A search of crystals of space group R3m for a specified density

Among 15 crystals of space group R3m, we look for a density of 5.3 g/cm³, within 0.1 g/cm³, by computing one candidate at a time with PET-MAD-S 1.6 in UPET 0.3.1. The following table gives the known mean atomic mass of each candidate.

```
candidate	mean atomic mass (u)
AgGaS2	60.43
GaIn6Sb7	115.07
MgSnAs2	73.21
Cd5TeS4	81.79
VTlC2	69.84
ZnCoAsBr	69.78
Ga7AsP6	53.49
AlIn3Sb3As	101.46
Al3Ga2Sb2As3	68.87
Tl3SbS3	118.73
ScZnGaO4	34.87
In5Sb4As	113.61
AgTe3	122.67
LiCuIBr	69.32
ScAlO3	23.99
```

For crystals of space group R3m, a higher mean atomic mass mostly goes with a higher density in earlier results. We use this trend to choose the next candidate. Our first calculation, for MgSnAs2, gives 4.4 g/cm³. The value falls short of the target. We therefore choose AlIn3Sb3As, whose mean atomic mass is higher at 101.46 u, and obtain 5.3 g/cm³. This makes it the crystal sought, and the search stops here.